Here the question is at what pressure the lattice parameter a of Pb3IF5 (Cmc2_1) comes to 4.19 Å within 0.01 Å, and it is answered by PBEsol calculations run in Quantum ESPRESSO. Runs are restricted to 0, 1.5, 3 and 4.5 GPa.

A value of 4.34 Å is obtained in the first run, at 0 GPa.

It is known that pressure usually shortens the lattice parameters. With the current value too high, 1.5 GPa is chosen next and yields 4.23 Å.

The last step went in the right direction but not far enough, so the next run is at 3 GPa, which gives 4.19 Å.

That is close enough to 4.19 Å, and the search concludes after three runs.